# The minimum direct gap of GeO2 (rutile) as a function of biaxial strain in the (100) plane

To determine the biaxial strain in the (100) plane that gives GeO2 (rutile) a minimum direct gap of 2.872 eV (within 0.020 eV), I performed calculations with HSEsol in VASP. Before these calculations, I relaxed the structures with a different method, PBE. The available data are limited to the settings 0, +0.8, +1.6 and +2.4 %.

I started the search at +1.6 %, where the value comes out as 2.748 eV. This is too low. Since one run does not tell me in which direction to move, I made a second run at +2.4 %, which gives 2.626 eV. From the last two runs, a linear estimate puts the target at roughly +0.79 %. At +0.8 %, the nearest available setting, the result is 2.872 eV. With this result inside the tolerance, no further runs are needed. The search took three runs.

All of the runs discussed so far appear in the table that follows, in the order in which I performed them.

<table>
<tr><th>strain (%)</th><th>minimum direct gap (eV)</th></tr>
<tr><td>1.6</td><td>2.748</td></tr>
<tr><td>2.4</td><td>2.626</td></tr>
<tr><td>0.8</td><td>2.872</td></tr>
</table>